For CoPt2RuSi4 (Pm), the pressure is varied until the calculated mean nearest-neighbour distance equals 2.3359 Å within 0.0008 Å. All runs use r2SCAN in VASP 6.6.1. Calculations are available only at the following settings: 0, 1.5, 3, 4.5 and 6 GPa.

The first run, at 0 GPa, gives 2.3478 Å. The value so far is too high. Since pressure usually brings the atoms closer together, the next run uses 1.5 GPa, which gives 2.3436 Å. From a straight line through the previous two points, the target should be reached at roughly 4.2 GPa. The next run, at 4.5 GPa, gives 2.3357 Å. This satisfies the tolerance, and the search is concluded.